**The transverse strain of HCl (Cmc2_1) as a function of strain along [010] under uniaxial stress: work so far**

The question for HCl (Cmc2_1) is at which strain along [010] under uniaxial stress its transverse strain reaches 0.6 %, within 0.1 %. We answer it with PET-MAD-S 1.6+D3(BJ) calculations in UPET. The setup allows runs at -2.4, -1.2, +1.2 and +2.4 % only, and nothing in between.

A first run at -2.4 % yields 1.1 %. Our current value was too high. Physics helps here: a crystal that is stretched in one direction usually shrinks across it. That fixes the side of the next setting, +1.2 %, and the run there gave -0.3 %. Taking a straight line through the last two runs, we expect the target near -1.1 %. The run at -1.2 %, the nearest setting available, gives 0.6 %. This result is inside the tolerance, so the search is complete.